This section seeks the pressure that brings the lattice parameter a of Pt2Si (I4/mmm) to 3.9555 Å within 0.0020 Å, using a series of RPBE calculations in VASP. The set of settings at which calculations were possible is limited to 0, 1.5, 3 and 6 GPa.

Calculated at 0 GPa, the value is 3.9865 Å. Given that the present result is too high, and given that pressure usually shortens the lattice parameters, the appropriate next setting is 1.5 GPa. It gives 3.9782 Å.

Drawing a straight line through the two most recent results suggests about 5.6 GPa. The run is therefore made at 6 GPa, the nearest available setting, and yields 3.9550 Å. The result is therefore within the tolerance, and the search concludes.